**Tuning of the mean nearest-neighbour distance of Ce2SO2 (P-3m1) by biaxial strain in the (0001) plane**

The biaxial strain in the (0001) plane at which the mean nearest-neighbour distance of Ce2SO2 (P-3m1) reaches 2.483 Å within 0.001 Å is sought. It is determined by SevenNet-l3i5 calculations with SevenNet 0.13.0. Calculations can be carried out only at 0, +1, +2 and +3 %.

At 0 %, a value of 2.486 Å is obtained.

The opening run at the outermost setting gave too high a value. The search was accordingly continued on the only side left, with +1 %, for which 2.484 Å was obtained.

This result lies within the tolerance of the target value, so no further runs were made.